**Finding the pressure at which BaZrAl2O6 (R32) reaches a target mean nearest-neighbour distance**

The goal is a mean nearest-neighbour distance of 1.988 Å for BaZrAl2O6 (R32), within 0.002 Å, by adjusting the pressure. The runs below were done with rigid-ion Morse in LAMMPS 22 Jul 2025. Runs can be set up at 0, 4, 8 and 12 GPa, but not at any setting other than these.

Starting at 0 GPa, the calculation gives 2.001 Å. The value so far is too high. Since pressure usually brings the atoms closer together, the next setting to try is 8 GPa, which gives 1.977 Å.

Drawing a straight line through the last two points puts the target near 4.3 GPa. I used 4 GPa, the closest available setting, and got 1.988 Å. That counts as a match for the target, and the search is finished after three runs.